Calculations with PBEsol in Quantum ESPRESSO are used to find the share of P replaced by As for which GaPO4 (P3_121) attains a density of 3.52 g/cm³, to within 0.03 g/cm³. The settings considered here are restricted to 0, 33.3, 66.7 and 100 %.

At 100 %, a value of 4.19 g/cm³ is obtained. The first calculation used the setting at one end of the range and gave a value above the target. The search was accordingly restricted to the remaining side, where 33.3 % yielded 3.77 g/cm³.

Since the target was approached but not reached, the setting is moved further, to 0 %, resulting in 3.54 g/cm³. With this value, the target of 3.52 g/cm³ is met within the tolerance, so the search was ended after three runs.